Which of 13 crystals of three elements has a density of 2.35 g/cm³, within 0.30 g/cm³? We calculate the density with WC in SIESTA, one candidate at a time.

For every candidate, the mean atomic mass is known in advance:

| candidate | structure | mean atomic mass (u) |
|---|---|---|
| Ba3BiN | P6_3/mmc | 127 |
| GaInAs2 | P-4m2 | 84 |
| Pb3Te2Se | I4/mmm | 159 |
| Cu2SnS3 | Cc | 57 |
| KBiF6 | P4_2/mcm | 45 |
| LiNbO3 | R3c | 30 |
| RbIO3 | R3m | 52 |
| MgAlSi | P4/nmm | 26 |
| NaCO2 | P2_1/c | 17 |
| Li2PbO2 | C2/c | 51 |
| ScAuSn | half-Heusler | 120 |
| GeSn4Pb7 | Cm | 166 |
| HfPt4Si3 | Pm | 130 |

Earlier results for crystals of three elements show a trend: the mean atomic masses and densities mostly rise together. This trend steers the choice of the next candidate.

We start with ScAuSn. Its density comes out as 8.97 g/cm³. That is too high, so the next candidate has a lower mean atomic mass: NaCO2, at 17 u. It gives 2.34 g/cm³. This crystal is the one the search looks for, and the search ends after two runs.